**The density across crystals that contain nitrogen and how to locate a target value**

Which of these 10 crystals that contain nitrogen has a density of 8.419 g/cm³, within 0.200 g/cm³? We calculate the density with PET-MAD-S 1.6 in UPET, one candidate at a time.

For every candidate we already know the mean atomic mass, as the following table shows.

```
candidate           mean atomic mass (u)
LuGaN2 (R-3m)                       68.2
Ga2PN (P4/mmm)                      46.1
MgReN2 (P6_3/mmc)                   59.6
AlIn5N6 (Cm)                        57.1
Hf3Mo3C2N4 (P-3m1)                  75.3
Ti2W3N5 (P-6m2)                     71.7
Zr3HfC2N2 (Cmmm)                    63.0
TiMo3N4 (P-6m2)                     49.0
Zr5TiN6 (C2/m)                      49.0
Sc2AlInN4 (Cmmm)                    36.0
```

Among crystals that contain nitrogen, a higher mean atomic mass has mostly gone with a higher density in earlier results. This tells us where to look first. We begin with AlIn5N6, which gives 6.495 g/cm³. Since we are below the target, we move to a higher mean atomic mass. The candidate is LuGaN2 (68.2 u), and it gives 10.052 g/cm³. From the last two results, a straight line suggests a mean atomic mass of roughly 63.1 u. Among the candidates still open, Zr3HfC2N2 is closest with 63.0 u. It gives 8.385 g/cm³. That is within the tolerance, so this crystal is the one we wanted.